The task is to find, among 8 crystals with the rock-salt structure, one with an elastic constant C12 of 12.4 GPa within 0.7 GPa. Candidates are calculated one by one with PW91 in GPAW 26.7.0.

From earlier calculations, the candidates have the following values of mean nearest-neighbour distance:

```
candidate  mean nearest-neighbour distance (Å)
YSe                                       2.88
NaF                                       2.34
BiSe                                      3.08
SnSe                                      3.02
NaH                                       2.41
SnTe                                      3.20
MgO                                       2.12
SnS                                       2.92
```

Among crystals with the rock-salt structure, a larger mean nearest-neighbour distance has mostly gone with a lower elastic constant C12 in earlier results, and the search uses this as a guide.

For the first candidate, NaF, the elastic constant C12 comes out as 22.9 GPa. Since the value lies above the target, NaH is chosen next for its larger mean nearest-neighbour distance of 2.41 Å. It yields 12.9 GPa. The result lies within the tolerance, so this crystal is the one sought. The search took two runs.